To find the biaxial strain in the (100) plane that gives Zr3Ti4N7 (Immm) a density of 6.378 g/cm³ within 0.010 g/cm³, I ran PBE calculations in VASP 6.6.1. Settings other than -3, -2, -1 and 0 % cannot be run.

Starting at 0 % gives 6.207 g/cm³.

The value so far is too low. Since stretching a crystal usually lowers its density, the next run was -2 %, which gave 6.380 g/cm³. That is within the tolerance of the target, so the search ends here.